This search looks for the biaxial strain in the (001) plane that gives GaW4S8 (F-43m) a density of 7.496 g/cm³, within 0.007 g/cm³. Each run is a calculation with GFN1-xTB in tblite 0.8.0. The calculations could be run only at -0.75, 0, +0.75 and +1.5 %.

At 0 %, the first calculation yields 7.580 g/cm³.

The value stands too high at this point. Because stretching a crystal usually lowers its density, the right move is clear. The search goes to +1.5 %. There it finds 7.498 g/cm³.

That counts as a match for 7.496 g/cm³. The search stops after two runs.